Search among crystals of three elements for a given longitudinal speed of sound

Target longitudinal speed of sound: 6.99 km/s, within 0.20 km/s. Candidates: 12 crystals of three elements. Calculated one by one, PET-MAD-S 1.6, UPET.

Known from earlier runs: the volume per atom of each candidate. See the table.

<table>
<tr><th>candidate</th><th>structure</th><th>volume per atom (Å³)</th></tr>
<tr><td>Ta5NbC3</td><td>Cm</td><td>13.9</td></tr>
<tr><td>AlGa2N3</td><td>P-3m1</td><td>9.0</td></tr>
<tr><td>Hg6SeS5</td><td>P3m1</td><td>26.7</td></tr>
<tr><td>SrPdP</td><td>P6_3/mmc</td><td>21.9</td></tr>
<tr><td>Hg5SeS4</td><td>R3m</td><td>26.9</td></tr>
<tr><td>Zn4TeS3</td><td>P3m1</td><td>21.7</td></tr>
<tr><td>MgHg4S5</td><td>I-4</td><td>25.4</td></tr>
<tr><td>AlWC2</td><td>P3m1</td><td>12.5</td></tr>
<tr><td>GeSn4Te5</td><td>R-3m</td><td>31.3</td></tr>
<tr><td>Cd2HgF6</td><td>Immm</td><td>13.4</td></tr>
<tr><td>MgZnSe2</td><td>Pmc2_1</td><td>24.5</td></tr>
<tr><td>ZnSnSe2</td><td>R-3m</td><td>22.7</td></tr>
</table>

For crystals of three elements, a larger volume per atom mostly goes with a lower longitudinal speed of sound. That is from earlier results. We use it to pick the next candidate.

First candidate: SrPdP. Longitudinal speed of sound: 4.61 km/s.

This is below the target, so a crystal with a smaller volume per atom is next: AlWC2, with 12.5 Å³. It gives 5.30 km/s.

Under target, so smaller volume per atom next. Candidate AlGa2N3, volume per atom 9.0 Å³. Result: 8.60 km/s.

End of search. Going by the results and the rule used, the volume per atom we want is between 9.0 Å³ and 12.5 Å³. No candidate left to try is in that window. Nearest so far: AlGa2N3 (8.60 km/s).